The question is at which biaxial strain in the (001) plane the mean nearest-neighbour distance of TaN (I4_1md) reaches 2.212 Å, within 0.003 Å. This can be answered with calculations using PBEsol in Quantum ESPRESSO. The set of settings is fixed at -2, -1, 0, +1 and +2 %, and runs outside that set are not possible.

The first run, at 0 %, gives 2.205 Å. Here it helps to recall that stretching a crystal usually moves its atoms apart. The value is currently too low, so the next run uses +2 % and gives 2.239 Å. With the target between the values at 0 % and +2 %, the next setting is +1 %. The result is 2.222 Å. The neighbouring settings 0 % and +1 % give results on either side of 2.212 Å, but both miss the tolerance, and there is nothing in between to try. The better of the two is 0 %, with 2.205 Å. Linear interpolation between them suggests the target would be reached at about +0.4 %.

The full list of runs, in the order they were carried out, is below.

| strain (%) | mean nearest-neighbour distance (Å) |
|---|---|
| 0 | 2.205 |
| 2 | 2.239 |
| 1 | 2.222 |